### A target density among crystals of space group P4/mmm

The task: find one of 12 crystals of space group P4/mmm whose density is 5.71 g/cm³, within 0.20 g/cm³. We calculate candidates one by one with SevenNet-0 in SevenNet. For all candidates the mean atomic mass is known in advance. Here it is:

```
candidate,mean atomic mass (u)
LiPb2BiO6,72.6
Mg2HfTiO6,37.1
LiNiO2,24.4
Co6WMo,79.2
ScZrRu6C2,76.7
TiVN2,31.7
NbSn2SbO6,54.8
GePb3Se4,126.3
SrRu2PbO6,59.3
Fe2CoNi,57.3
Al2RhRu,64.5
Ba2TiTaO6,59.9
```

The choice follows a trend from earlier results for crystals of space group P4/mmm: a higher mean atomic mass mostly comes with a higher density.

Fe2CoNi goes first. It gives 8.36 g/cm³. We need a lower value, so we move to a lower mean atomic mass. LiNiO2 has 24.4 u and gives 4.79 g/cm³. The last two results give a linear estimate: a mean atomic mass of about 32.9 u. We take TiVN2, at 31.7 u, as the nearest remaining candidate. It gives 5.71 g/cm³. This crystal meets the target. No further calculation is needed.